W4Se5S3 (P3m1): determination of the biaxial strain in the (0001) plane required for a specified volume per atom

The task is to find the biaxial strain in the (0001) plane at which the volume per atom of W4Se5S3 (P3m1) reaches 19.305 Å³, to within 0.060 Å³. Calculations with PET-OMat-S+D3(BJ) in UPET are used to answer it. Only the settings -2, -1, 0, +1 and +2 % are available for calculation.

Starting at 0 %, the value obtained is 19.046 Å³. The value so far is too low. Since stretching a crystal usually gives it more volume, the next setting is +1 %, on the side this indicates. It gives 19.326 Å³. The result is within tolerance of the target of 19.305 Å³, and the search closes here.